We sought the biaxial strain in the (0001) plane at which the strain normal to the plane of Zn3AlInO6 (R3m) reaches 1.65 %, within 0.20 %, using PET-OMat-S calculations in UPET. Runs are available at -2, -1, +1 and +2 % and at no other settings.

Starting at +1 %, we obtain -0.82 %. The value obtained so far is too low. Since a crystal that is stretched in a plane usually gets thinner across it, the next run was made at -2 %, which gives 1.62 %. As this falls within the tolerance, the search stops, having taken two runs in total.